This example searches 9 crystals that contain oxygen for an effective electron mass of 0.379 mₑ, within 0.020 mₑ. Using GPAW with GLLB-SC, we calculate the candidates one by one. Before these calculations, the structures had been relaxed with another method, HSE06.

The table below lists the minimum direct gap of each candidate, taken from earlier calculations.

```json
[
  {"candidate": "Li8SnPbO8 (Amm2)", "minimum direct gap (eV)": 4.129},
  {"candidate": "GaAgO2 (R-3m)", "minimum direct gap (eV)": 2.816},
  {"candidate": "SiO2 (I-42d)", "minimum direct gap (eV)": 10.298},
  {"candidate": "CaSn2O5 (C2/c)", "minimum direct gap (eV)": 4.052},
  {"candidate": "BaO (rock salt)", "minimum direct gap (eV)": 4.570},
  {"candidate": "MgSiO3 (R-3)", "minimum direct gap (eV)": 10.099},
  {"candidate": "SrSnO3 (Imma)", "minimum direct gap (eV)": 4.073},
  {"candidate": "BaTiO3 (Amm2)", "minimum direct gap (eV)": 4.816},
  {"candidate": "Li8SiSnO8 (Amm2)", "minimum direct gap (eV)": 6.465}
]
```

Earlier results for crystals that contain oxygen show that those with a larger minimum direct gap mostly have a larger effective electron mass, and this guides the choice of candidates.

The search starts with BaTiO3, which gives 0.981 mₑ. This is too high, so a crystal with a smaller minimum direct gap comes next: GaAgO2, with 2.816 eV. It gives 0.348 mₑ. As the value falls short of the target, a crystal with a larger minimum direct gap is chosen next. This is CaSn2O5, at 4.052 eV, and the result is 0.372 mₑ. Since the result lies within the tolerance of the target, this is the crystal we were searching for.